Using VASP 6.6.1 and PBEsol, we look for the strain along [001] under uniaxial stress at which the calculated density of InCo2Sb (P2_1) equals 9.784 g/cm³, allowing a deviation of 0.005 g/cm³. You are limited to the settings -1.5, -0.75, 0, +0.75 and +1.5 %, and no runs can be made at values in between.

We begin with a run at 0 %, which gives 9.737 g/cm³. Our current result is too low, and we know that stretching a crystal usually lowers its density. This tells us which side of the range to search, and the next run, with -1.5 %, gives 9.781 g/cm³. This lies within the tolerance of the target, so the search ends here.